The goal is to find the biaxial strain in the (001) plane that brings the volume per atom of Ba4Ti5PbO15 (P4/mmm) to 13.003 Å³, with a tolerance of 0.020 Å³. Each run is a PBE calculation in VASP 6.6.1. The available runs cover 0, +0.75, +1.5 and +2.25 %, and no other settings.

At +2.25 %, the first calculation gives 13.377 Å³. So far the value is too high. Since stretching a crystal usually gives it more volume, the next run uses +0.75 %, which gives 13.121 Å³. Drawing a straight line through the last two results, we expect the target at about +0.06 %. We run at the closest available setting, 0 %, and get 12.997 Å³. That is close enough to the target of 13.003 Å³, and we stop after three runs.